Which of these 13 crystals that contain selenium has an electronic permittivity of 4.7? We accept anything within 0.2 and check candidates one by one with LDA calculations in the unnamed plane-wave code.

We start from what earlier calculations tell us about the band gap of each candidate:

| candidate | structure | band gap (eV) |
|---|---|---|
| Mg2HgSeS2 | Cm | 1.50 |
| Li3PSe2S2 | Fmm2 | 2.21 |
| MgZnSe2 | P3m1 | 1.58 |
| Li3PSeS3 | Cm | 2.44 |
| Zn4TeSe2S | I-42m | 1.32 |
| Mg6TeSe3S2 | P3m1 | 1.41 |
| Li3PSe3S | Cm | 1.94 |
| MgSe | rock salt | 1.72 |
| Li3PSe4 | I-42m | 1.78 |
| MgZnSe2 | P-4m2 | 1.76 |
| Y2Se3 | P-3m1 | 0.94 |
| WSe2 | P6_3/mmc | 0.86 |
| Mg2Zn3CdSe6 | P31m | 1.33 |

Earlier results give a useful rule for crystals that contain selenium: where the band gap is larger, the electronic permittivity is mostly lower. We let this guide the choice.

We start with MgSe, and its electronic permittivity comes out as 6.7. The result exceeds the target. The next choice, Li3PSe2S2, has a larger band gap of 2.21 eV and gives 5.0. The linear estimate from the last two results is a band gap of about 2.30 eV. We take Li3PSeS3 (2.44 eV), the closest one left, and get 4.8. That settles it: this is the crystal we were looking for, found after three runs.